The aim is to find the pressure at which Ga4AsP3 (Amm2) has a lattice parameter c of 10.9434 Å to within 0.0100 Å. Each run is a PET-MAD-S 1.6 calculation in UPET. The accessible settings are limited to 0, 1.5, 3 and 6 GPa.

Starting from 6 GPa gives 10.7679 Å. The value so far is too low. Since pressure usually shortens the lattice parameters, the next run uses 3 GPa, which gives 10.8818 Å. A linear estimate from the last two points gives about 1.4 GPa. The closest setting available, 1.5 GPa, gives 10.9466 Å. This meets the target within the tolerance, which ends the search.